Among 9 crystals that contain oxygen, I look for one with a density of 7.8 g/cm³, allowing 0.1 g/cm³ either way. Each candidate is calculated separately with PET-OMat-S in UPET.

The table below gives the mean atomic mass of each candidate, which is known in advance.

| candidate | mean atomic mass (u) |
|---|---|
| TlW3O9 (P6mm) | 69 |
| InHO2 (Pmn2_1) | 37 |
| LuScO3 (R3m) | 54 |
| W3MoO12 (P4) | 52 |
| Ti2TaRuO8 (Pmmm) | 42 |
| La2TiCoO6 (Fm-3m) | 48 |
| NaNO3 (R-3c) | 17 |
| MoTe2O9 (Cmmm) | 41 |
| LuScMn2O6 (P-3m1) | 43 |

Within crystals that contain oxygen, the earlier data show that a higher mean atomic mass usually means a higher density. This guides which crystal I look at next.

I start with NaNO3, whose density comes out as 2.2 g/cm³.

Since the value is too low, I choose a crystal with a higher mean atomic mass, namely TlW3O9 at 69 u. Its result is 7.8 g/cm³.

This crystal meets the requirement, so no further candidates need to be checked.